**The biaxial strain in the (0001) plane at which Ni3Pd3Si2Ge (P-6) reaches a target volume per atom**

The question here is which biaxial strain in the (0001) plane gives Ni3Pd3Si2Ge (P-6) a volume per atom of 12.55 Å³, within 0.01 Å³. We calculate the volume per atom with PBEsol, using VASP 6.6.1. Only the settings -3, -2, -1 and 0 % are open to us for calculations.

At 0 %, our first run yields 12.60 Å³. The current value is too high, and stretching a crystal usually gives it more volume. The next setting is therefore −2 %. It returns 12.48 Å³. A linear estimate from the last two points puts the target at about −0.8 %. The closest setting available is −1 %, and it yields 12.55 Å³. The result falls within the tolerance, so no further run is needed.